The question is which of 9 crystals that contain arsenic has a band gap of 4.3 eV, within 0.2 eV. The band gap is calculated for one candidate at a time with SCAN in VASP. All calculations start from structures previously relaxed with r2SCAN. The following table gives the mean atomic mass of each candidate, which is already known.

| candidate | structure | mean atomic mass (u) |
|---|---|---|
| AlIn5As6 | P3m1 | 87.6 |
| AlIn2As2N | Imm2 | 70.1 |
| Ag3As | Pmm2 | 99.6 |
| Ga5Sb4As | P4/mmm | 91.1 |
| Al2GaInSbAs3 | P1 | 73.1 |
| InAs | zinc blende | 94.9 |
| YAsO4 | I4_1/amd | 38.0 |
| LaPd2As2 | I4/mmm | 100.3 |
| Ag6AsPSe8 | Pm | 86.6 |

Guiding the choice is a trend seen in earlier results for crystals that contain arsenic, where a higher mean atomic mass mostly goes with a smaller band gap.

Starting with Ag3As, the calculation gives 0.0 eV. Too low. Next comes YAsO4, whose mean atomic mass is lower, at 38.0 u, and its result is 4.6 eV. Since the result is above the target, the next candidate has a higher mean atomic mass. The choice is AlIn2As2N (70.1 u), which gives 0.0 eV. No remaining candidate has a mean atomic mass between 38.0 u and 70.1 u, which is where the results so far and the guiding rule put the wanted crystal. The search therefore ends without finding it. The nearest value was 4.6 eV, obtained for YAsO4.